# Volume per atom of MgSiN2 (Pna2_1) as a function of biaxial strain in the (010) plane

Search for the biaxial strain in the (010) plane that brings the volume per atom of MgSiN2 (Pna2_1) to 10.51 Å³, within 0.02 Å³. The values are calculated with PBEsol in the unnamed plane-wave code. Runs can be made only at -1.2, 0, +1.2 and +2.4 %. Settings in between cannot be run.

A first calculation at 0 % yields 10.66 Å³. Because stretching a crystal usually gives it more volume and the current value is too high, the next setting to try is -1.2 %. This yields 10.52 Å³. This lies within the tolerance. The search ends.